# Pressure required for a target band gap of AlGa5Sb6 (P3m1)

Calculations with r2SCAN+rVV10 in VASP 6.6.1 determine the pressure at which the band gap of AlGa5Sb6 (P3m1) comes to 0.64 eV, within 0.02 eV. The crystal structures were relaxed beforehand with r2SCAN. The choice of setting is restricted to 0, 1.5, 3, 4.5 and 6 GPa.

A first run at 3 GPa yields 0.76 eV. Since the result is too high and the direction is not yet known, a second run at 4.5 GPa follows, giving 0.83 eV.

A straight line through the last two runs reaches the target at about 0.4 GPa. The nearest available setting, 0 GPa, gives 0.48 eV. The last two runs, joined by a straight line, reach the target at about 2.1 GPa. The run at 1.5 GPa, the nearest setting, yields 0.64 eV. This meets the target within the tolerance, and no further runs are needed.